Adjusting biaxial strain in the (100) plane to reach a chosen strain normal to the plane in CoIr2Ru3 (C2/m)

Target: a strain normal to the plane of 0.38 % for CoIr2Ru3 (C2/m), within 0.05 %. To get there, the biaxial strain in the (100) plane is changed and each run is calculated in UPET 0.3.1 with PET-OMat-S. Runs can be done only at -1, -0.5, +0.5 and +1 %.

First run at +0.5 %: -0.26 %. So far the value is too low. Known from physics: a crystal that is stretched in a plane usually gets thinner across it. Next run uses -1 % and gives 0.53 %. A straight line through the last two runs reaches the target at about -0.72 %. The nearest available setting is -0.5 %, which gives 0.26 %. Search ends without a match. -1 % and -0.5 % are adjacent settings, and 0.38 % falls between their results. Neither is within the tolerance. The nearer one is -0.5 %, with 0.26 %. Linear interpolation puts the target at about -0.72 %.